This search aims to identify, among 10 crystals that contain aluminium, one whose minimum direct gap equals 1.7 eV within 0.1 eV. The minimum direct gap of each candidate is computed individually with SCAN in VASP. The underlying structures are those obtained from an earlier relaxation with r2SCAN. Values of mean atomic mass, already available for each candidate, are as follows.

```
candidate	mean atomic mass (u)
YSc2AlN4 (C2/m)	32.7
Al3BAsP3 (Pmm2)	32.4
AlIn4As3P2 (R3m)	77.3
MgZnAl4O8 (Cm)	23.3
CaAlSbS (R3m)	55.2
AlIn2As2P (Imm2)	72.9
GaAl3N4 (Pm)	25.8
AlIn2SbAs2 (Imm2)	88.0
Y6ScAlN8 (P2/m)	44.8
Al2CuAsSe2 (I-4m2)	58.4
```

Earlier results for crystals that contain aluminium show that those with a higher mean atomic mass mostly have a smaller minimum direct gap. This guides the choice of candidates.

The search starts with AlIn2SbAs2, for which the calculation gives 0.2 eV. This is below the target, so a crystal with a lower mean atomic mass is taken next. The choice is Al2CuAsSe2, whose mean atomic mass is 58.4 u, and it gives 1.1 eV. A straight line through the last two results puts the target at a mean atomic mass of about 38.7 u. Of the remaining candidates, YSc2AlN4 comes closest (32.7 u), and it gives 1.7 eV. This crystal is therefore the one sought, and the search ends here.